Which of 15 crystals of space group C2/c has a mean nearest-neighbour distance of 1.8456 Å, within 0.0300 Å? Runs with PBEsol in the unnamed code test one candidate at a time.

The table gives the known mean atomic mass of each candidate.

| candidate | mean atomic mass (u) |
|---|---|
| Fe5B2 | 42.98 |
| BiO2 | 80.33 |
| Nb2O5 | 37.97 |
| Fe4Co | 56.46 |
| LiZn2O3 | 30.95 |
| ZrHfTiN3 | 59.93 |
| YNbO4 | 40.97 |
| CaCdSi2O6 | 30.47 |
| NaMgAlS3 | 28.41 |
| V2O5 | 25.98 |
| LuBiO4 | 74.66 |
| Ta2O5 | 63.13 |
| CoNiRuGe6 | 72.72 |
| AuSb4 | 136.80 |
| LiMn2O3 | 27.47 |

For crystals of space group C2/c, earlier results link mean atomic mass and mean nearest-neighbour distance. A higher mean atomic mass mostly comes with a larger mean nearest-neighbour distance. The choice below follows this.

AuSb4 is calculated first. The mean nearest-neighbour distance is 2.8005 Å.

Too high. So the next candidate has a lower mean atomic mass. This is Nb2O5, at 37.97 u. Result: 1.8604 Å.

This crystal is the one sought. The search ends.